Search of crystals of space group C2/c that contain oxygen for a set value of band gap

Which of 8 crystals of space group C2/c that contain oxygen has a band gap of 1.3 eV, within 0.1 eV? To answer this, the band gap is calculated for one candidate at a time with PBE in SIESTA. Earlier calculations provide the volume per atom of every candidate, as listed in the following table.

| candidate | volume per atom (Å³) |
|---|---|
| VAg3O4 | 14.958 |
| Li2TiO3 | 8.870 |
| TaAsO5 | 14.165 |
| Zr3HfO8 | 11.540 |
| Li2ZrO3 | 10.434 |
| SbAsO5 | 14.185 |
| Ba2HgO3 | 20.105 |
| Li2HfO3 | 10.258 |

Earlier results for crystals of space group C2/c that contain oxygen show that those with a larger volume per atom mostly have a smaller band gap. This trend, which holds for crystals of space group C2/c that contain oxygen, guides the choice of candidates.

The first calculation, for Li2TiO3, yields 2.5 eV. Since the result exceeds the target, Zr3HfO8 is chosen next for its larger volume per atom of 11.540 Å³. Its value is 4.0 eV. The value for Zr3HfO8 departs from the target, contrary to expectation from its volume per atom. Other factors play a part, and the search proceeds. Since the result exceeds the target, Ba2HgO3 is chosen next for its larger volume per atom of 20.105 Å³. Its value is 1.3 eV. Being within the tolerance, this crystal satisfies the search, and no further candidates are examined.